The question is at which pressure the electron mean free path at 300 K of Mg (hcp) reaches 35.56 nm, within 0.50 nm, and PBEsol calculations in the unnamed plane-wave code are used to find it. The calculations can only be done at 0, 2, 4, 6 and 8 GPa, not at values in between.

Starting at 0 GPa, the calculation yields 26.28 nm.

The first run used the setting at the very end of the range, and its result was too low, so the search continued with the settings on the only side left, beginning with 2 GPa. It gave 29.11 nm.

From a straight line through the last two runs, the target should be met at around 6.6 GPa. The closest setting is 6 GPa, and it gives 33.51 nm.

Drawing a straight line through the two most recent points puts the target near 7.9 GPa, so the next run is at 8 GPa, the closest setting available, and it yields 35.29 nm.

That is within the tolerance of the target, so the search stops here.